Using the unnamed code with PBEsol, we calculate the band gap of 13 crystals of space group Imma that contain oxygen one at a time until one comes within 0.100 eV of 4.395 eV.

From earlier calculations, we have the following values of formation energy for the candidates.

| candidate | formation energy (eV/atom) |
|---|---|
| YAlO3 | −3.4007 |
| LiMoBiO6 | −1.4610 |
| LuScZr2O7 | −3.3946 |
| MgGaInO4 | −2.0427 |
| LiWSbO6 | −1.8489 |
| LaHfNO2 | −2.8453 |
| LiPTeO6 | −1.5353 |
| Y2Cu2SeSO2 | −2.0593 |
| KNbWO6 | −2.4368 |
| ZnAlInO4 | −2.0657 |
| RuPbO3 | −1.0108 |
| LiTaTeO6 | −1.8834 |
| NiCuO4 | −0.4345 |

Looking at earlier results for crystals of space group Imma that contain oxygen, a higher formation energy usually comes with a smaller band gap. The search makes use of this.

First up is KNbWO6, which gives 2.838 eV.

The last result is too low, which points to a crystal with a lower formation energy. For YAlO3, with −3.4007 eV/atom, we get 4.357 eV.

That makes it the crystal the search was after, and it ends after two runs.